The aim is to find, among 12 crystals of two elements, one with a mean nearest-neighbour distance of 2.04 Å to within 0.04 Å. Each candidate was calculated in turn with PET-MAD-S 1.6 in UPET. The candidates with their known mean atomic mass:

```
candidate	structure	mean atomic mass (u)
AlAg8	I4/mmm	98.9
Nb2O5	Pmmn	38.0
LaB12	Fm-3m	20.7
GaP	WC type	50.3
Li2Ag	P6/mmm	40.6
CdSe	P6_3/mmc	95.7
AuBi4	Ccce	206.6
Ta2Se5	P2/m	108.1
VC	rock salt	31.5
ZnAl	P4/mmm	46.2
Ge5C3	Pmm2	49.9
Bi7As	R3m	192.2
```

Going by earlier results for crystals of two elements, candidates with a higher mean atomic mass should mostly have a larger mean nearest-neighbour distance, so the choice is made on that basis.

Starting with GaP, we obtain 2.59 Å. Above the target, hence a lower mean atomic mass: LaB12, with 20.7 u, gives 1.84 Å. From the last two runs, a linear estimate points to a mean atomic mass of about 28.6 u. VC, with 31.5 u, is closest among the rest and yields 2.07 Å. So this is the one, and the search is complete after three runs.